## Searching crystals that contain potassium for a target formation energy

Which of these 9 crystals that contain potassium has a formation energy of −1.494 eV/atom, within 0.060 eV/atom? I calculate the formation energy one candidate at a time, with WC in GPAW. Known mean nearest-neighbour distances of the candidates, from earlier calculations:

| candidate | structure | mean nearest-neighbour distance (Å) |
|---|---|---|
| K2TaNbO6 | P4/mmm | 2.1547 |
| KInSe2 | P-4m2 | 2.7394 |
| KHgSb | P6_3mc | 3.0206 |
| KSnSb | P6_3mc | 3.1005 |
| KMgBi | P4/nmm | 3.2056 |
| K2PtSi2 | P-3m1 | 2.6438 |
| KPH2SeO3 | Cm | 1.5365 |
| K2Na2Br2O | I4/mmm | 2.4957 |
| KLuS2 | R-3m | 2.7959 |

I rely on a trend seen in earlier results for crystals that contain potassium: a larger mean nearest-neighbour distance usually means a higher formation energy.

The first calculation, for KMgBi, gives −0.515 eV/atom. The result is above the target, so the next pick has a smaller mean nearest-neighbour distance. That is K2PtSi2, with 2.6438 Å, and it gives 0.055 eV/atom. The result for K2PtSi2 moved away from the target, against the rule of thumb. So the mean nearest-neighbour distance is not all that counts. I continue. To bring the value down, K2TaNbO6 was calculated next, its mean nearest-neighbour distance being 2.1547 Å and thus smaller. The result was −2.670 eV/atom. A straight line through the last two results puts the target at a mean nearest-neighbour distance of about 2.3658 Å. Of those left, K2Na2Br2O comes nearest, at 2.4957 Å. It gives −1.452 eV/atom. So this is the one, and I stop here.